Calculations with r2SCAN, done in VASP, are used to find the pressure at which the lattice parameter a of CoRuSi4 (R-3m) comes to 3.7460 Å, within a tolerance of 0.0060 Å. For reference, the available settings are 0, 5, 10, 15 and 20 GPa, and no others.

Starting at 0 GPa, the calculation gives 3.7759 Å. A value that is too high calls for a change of setting, and pressure usually shortens the lattice parameters. The next choice is 10 GPa, with a result of 3.7123 Å. From the last two runs, a linear estimate gives roughly 4.7 GPa. The next run is at 5 GPa, the nearest available setting, with a result of 3.7424 Å. This lies within the tolerance, so the search ends after three runs.